### Search among crystals of three elements for a set band gap

Which of 14 crystals of three elements has a band gap of 6.177 eV, to within 0.200 eV? Each candidate is calculated in turn with HSE03 in VASP. Before these calculations, the structures had been relaxed using PBE. For each candidate, the mean atomic mass is known in advance:

```
candidate	mean atomic mass (u)
InCuTe2 (I-42d)	108.39
AlIn2P3 (I-4m2)	58.26
ScGaN2 (R-3m)	35.67
La4As3N (Pm-3m)	99.30
ScIn3O6 (R3)	48.54
HgZnTe2 (R3m)	130.29
LiTaO3 (R-3)	47.18
Si3Sn2C5 (P3m1)	38.17
Ga3As2N (I-4m2)	62.17
LaLuO3 (P3m1)	72.38
ZrSi3O8 (Fmm2)	25.29
ZnGeP2 (I-42d)	49.99
TiSiO4 (C2)	23.32
Li4TiO4 (Cmcm)	15.51
```

Earlier results for crystals of three elements show that those with a higher mean atomic mass mostly have a smaller band gap, which guides the choice of candidate. La4As3N is tried first and gives 0.000 eV. This is too low, so a crystal with a lower mean atomic mass is tried next: TiSiO4, whose mean atomic mass is 23.32 u. It gives 5.162 eV. Too low, so Li4TiO4 is chosen next for its lower mean atomic mass of 15.51 u. Its result is 6.078 eV. This is the crystal that matches 6.177 eV, so the search finishes here.